The aim is to find the pressure that brings the mean nearest-neighbour distance of In2PN (P3m1) to 2.2889 Å within 0.0010 Å, using PBE calculations performed in VASP. The available runs are restricted to the settings 0, 1, 2 and 3 GPa.

The search starts at 2 GPa, where the result is 2.2806 Å.

The last value was too low. Because pressure usually brings the atoms closer together, the search continued at 1 GPa, where the value is 2.2883 Å.

This lies within the tolerance, and the search is complete after two runs.